### A search among films that contain lithium for a given density of states near the Fermi level

Goal: find, among 12 films that contain lithium, a crystal whose density of states near the Fermi level is within 0.02 states/eV per atom of 0.84 states/eV per atom. The density of states near the Fermi level of each candidate is calculated separately with PBEsol in Quantum ESPRESSO 7.5. For each candidate, the mean nearest-neighbour distance is known from earlier calculations:

```
candidate       crystal structure                    film  mean nearest-neighbour distance (Å)
LiNiSeS(11-20)               P3m1                   5.2 Å                                2.276
CaLi2(100)                 I4/mmm                   9.5 Å                                3.175
Li5Mg(11-20)                P-6m2                   7.7 Å                                2.983
Li4Mg(100)                   C2/m                  13.7 Å                                2.884
LiC6(10-10)                P6/mmm                   7.5 Å                                1.485
Li2TiInO4(001)                  –  8 Å, In at the surface                                1.977
LiAl2Rh(110)              Heusler                   8.5 Å                                2.558
LiCdAg2(110)                    –  9 Å, Cd at the surface                                2.753
LiMoO2(11-20)                R-3m                   8.3 Å                                2.001
Li3Cd(110)                  Fm-3m                   4.7 Å                                2.849
LiFeO2(001)              I4_1/amd                   8.1 Å                                1.982
Li2AgPb(110)                F-43m                   9.4 Å                                2.761
```

Earlier results show a trend for films that contain lithium. Those whose mean nearest-neighbour distance is larger mostly have a higher density of states near the Fermi level, and this guides the selection.

For LiC6(10-10), the first candidate, the density of states near the Fermi level comes out at 0.31 states/eV per atom. To bring the value up, CaLi2(100) is chosen for its larger mean nearest-neighbour distance of 3.175 Å. It yields 0.83 states/eV per atom. This crystal meets the target of 0.84 states/eV per atom, and the search stops here.